Minimum direct gap screening of crystals of three elements against a target value

Among 8 crystals of three elements, one is sought whose minimum direct gap equals 3.75 eV to within 0.10 eV. Calculations with PBEsol in VASP are made for a single candidate at a time.

Earlier calculations give the following values of volume per atom for the candidates.

```
candidate,volume per atom (Å³)
GaAl3N4 (Cc),10.687
Al5BP6 (P3m1),19.013
Ta3NbO10 (P4mm),18.849
TaNbO5 (C2/m),13.777
CdTiO3 (Pnma),10.938
Al5GaN6 (R3),10.612
Tl4SnS4 (P-43m),28.545
BaCaF4 (R-3m),16.460
```

For crystals of three elements, previous results indicate that the minimum direct gap is mostly smaller where the volume per atom is larger, and the search makes use of this.

Starting with TaNbO5 gives a minimum direct gap of 1.82 eV. The value falls short of the target, so the next candidate should have a smaller volume per atom. Al5GaN6, at 10.612 Å³, gives 3.69 eV. This crystal is therefore the one being looked for.